**Tuning the pressure to reach a chosen lattice parameter c for Al7GaN8 (Cm)**

We wanted to find the pressure at which the lattice parameter c of Al7GaN8 (Cm) came to 10.84 Å, within 0.01 Å, and answered this with CHGNet 0.3.0 calculations in the chgnet package. The available settings were 0, 2.5, 5 and 7.5 GPa, and no calculations were made between or beyond them.

The first run, at 7.5 GPa, gave 10.76 Å. The result so far was too low. Since pressure usually shortens the lattice parameters, the next run used 2.5 GPa, which gave 10.84 Å. This fell within the tolerance, so the search was complete after two runs.